To find the strain along [001] under uniaxial stress that gives AlGa2InP4 (Pm) a volume per atom of 22.041 Å³ (within 0.020 Å³), I ran VASP 6.6.1 with PBE at several settings. The calculations can only be done at -2, -1, 0, +1 and +2 %, so those are the values to pick from.

The first run, at 0 %, gave 22.153 Å³. The value is too high. From physics, stretching a crystal usually gives it more volume. So the next run uses -2 %. The result is 21.917 Å³. From the last two runs, a linear estimate gives roughly -0.9 %. So I ran -1 %, the nearest setting. That gave 22.035 Å³. This lies within the tolerance of the target. The search took three runs.

Here are all the runs, in the order I made them.

| strain (%) | volume per atom (Å³) |
|---|---|
| 0 | 22.153 |
| -2 | 21.917 |
| -1 | 22.035 |